## Which strain along [100] under uniaxial stress gives Sn (I4/mmm) the wanted Fermi velocity

PBEsol calculations in the unnamed code are used to find the strain along [100] under uniaxial stress that gives Sn (I4/mmm) a Fermi velocity of 15.156 ×10⁵ m/s. A result within 0.010 ×10⁵ m/s counts as a match. Only -3.6, -2.4, -1.2 and 0 % can be used as settings.

Starting at 0 % gives a value of 15.006 ×10⁵ m/s.
The search began at the end of the range. That first value was too low. So the remaining settings all lie on one side. Next comes −2.4 %, which gives 15.161 ×10⁵ m/s.
The search ends here, after two runs. The result is within the tolerance.
The setting for exactly 15.156 ×10⁵ m/s is about −2.32 %, by interpolation between runs.